The pressure at which the mean nearest-neighbour distance of P4S5 (P2_1/m) attains 2.104 Å, to within 0.001 Å, is to be determined. For this purpose, calculations are carried out with r2SCAN+D3(BJ) using GPAW. The settings open to calculation are restricted to 0, 1, 2 and 3 GPa.

The starting point is 2 GPa, for which 2.108 Å is found.
The value obtained so far is too high. Since pressure usually brings the atoms closer together, the next run is made at 3 GPa, which gives 2.105 Å.
The deviation from the target of 2.104 Å is within the tolerance, so the search stops here, after two runs in all.